Which of 10 films with (010) faces has an electron affinity of 1.80 eV, within 0.10 eV? The electron affinity is calculated with AM05 in SIESTA for one candidate at a time. The crystal structures were relaxed beforehand with r2SCAN. Previously calculated band gaps of the candidates are as follows.

| candidate | crystal structure | film | band gap (eV) |
|---|---|---|---|
| Pb3TeSe2(010) | C2/c | 13.2 Å | 0.8 |
| Y2Si2O7(010) | P2_1/c | 10.8 Å | 4.4 |
| OsP2(010) | Pnnm | 14.7 Å | 0.5 |
| ZrTiO4(010) | P2_1/m | 3.8 Å | 4.0 |
| Ta2O5(010) | Pmmn | 19.5 Å | 0.9 |
| Al4GaSb5(010) | Imm2 | 10.9 Å | 0.6 |
| Si2Ge3Sn(010) | Imm2 | 6.1 Å, H-capped | 1.1 |
| Ge2Sb2Te5(010) | Cm | 6.0 Å | 0.7 |
| ZnSiAsP(010) | Cc | 7.7 Å | 0.8 |
| LiBO2(010) | P2_1/c | 4.4 Å | 5.7 |

The choice relies on earlier results for films with (010) faces: where the band gap is larger, the electron affinity is mostly smaller.

The search begins with Ge2Sb2Te5(010), which gives 3.74 eV. Too high. Next is ZrTiO4(010), with the larger band gap of 4.0 eV, giving 3.35 eV. A candidate with a larger band gap should bring the value down. The next one is LiBO2(010), whose band gap is 5.7 eV, and it gives 1.89 eV. This is the crystal that was sought. The search ends.